Progress on screening crystals of space group P3m1 by elastic constant C11

Among 9 crystals of space group P3m1, we are looking for an elastic constant C11 of 331.48 GPa, within 8.00 GPa, calculating one candidate after another with PET-OMat-S+D3(BJ) in UPET 0.3.1.

The table below collects the volume per atom of each candidate, taken from earlier calculations.

| candidate | volume per atom (Å³) |
|---|---|
| Al2TeSe | 27.34 |
| Zn3Te2Se | 26.34 |
| Ga2TeSe | 27.10 |
| SiSnC2 | 13.10 |
| Mo4Te2Se3S3 | 19.84 |
| In2TeSe | 32.16 |
| Al2SbAs | 25.87 |
| ZrSiC2 | 13.18 |
| TiSn2Se5S | 23.68 |

In earlier results for crystals of space group P3m1, those with a larger volume per atom have tended to show a lower elastic constant C11, and we use that to choose the next candidate.

Our first calculation, for ZrSiC2, gives 282.03 GPa.

Too low. Going to a smaller volume per atom, we tried SiSnC2 (13.10 Å³) and got 326.35 GPa.

That matches the target of 331.48 GPa, so this crystal is our answer and the search is done.